# Adjusting biaxial strain in the (001) plane to reach a target density for ScAl2GaN4 (Pm)

PET-MAD-S 1.6 calculations in UPET are used to find the biaxial strain in the (001) plane at which ScAl2GaN4 (Pm) has a density of 4.05 g/cm³, to within 0.01 g/cm³. The available settings are -1.6, -0.8, 0, +0.8 and +1.6 %, and no runs can be made at other values.

First run at 0 %: 4.01 g/cm³. The value so far is too low. Since stretching a crystal usually lowers its density, the next setting is −1.6 %, which gives 4.09 g/cm³. On a straight line through the last two runs, the target falls at about −0.80 %. The run at −0.8 %, closest to that, gives 4.05 g/cm³. This is within the tolerance, so the search ends.